Finding the shear strain between [11-20] and [1-100] that gives WMoN2 (P3m1) a chosen mean nearest-neighbour distance

At which shear strain between [11-20] and [1-100] does the mean nearest-neighbour distance of WMoN2 (P3m1) reach 2.1473 Å, within 0.0008 Å? We answer this with calculations using PBE in Quantum ESPRESSO 7.5. For this question, the set of allowed settings is fixed: 0, +1.8, +3.6 and +5.4 %.

Starting at 0 %, the calculation gives 2.1625 Å. The result of the first run, made at the edge of the range of settings, was above the target. This leaves settings on one side only. Of these, +3.6 % is run next, with the result 2.1517 Å. A straight line through the last two runs reaches the target at about +5.1 %. The nearest available setting is +5.4 %, and it gives 2.1471 Å. No further runs are needed, because this value is within the tolerance. In total, the search took three runs.